My goal was an entropy at 298 K of 14.2 J/(K·mol of atoms) for GeO2 (rutile), within 0.3 J/(K·mol of atoms), by adjusting the share of Ge replaced by Hf. I did the calculations in VASP at the PBEsol level. I can't choose the setting freely. The runs can be done at 0, 25, 50, 75 and 100 % and at no other values.

My first run, at 50 %, gave 18.6 J/(K·mol of atoms).

The value was above the target. Since a single run doesn't show the direction, I made a second one at 100 %, which gave 20.3 J/(K·mol of atoms).

This made things worse, so I went the other way, to 25 %, and found 16.7 J/(K·mol of atoms).

The direction was right but the step too small, so the next run was at 0 %, which gave 14.1 J/(K·mol of atoms).

Close enough to the target, so I stopped here.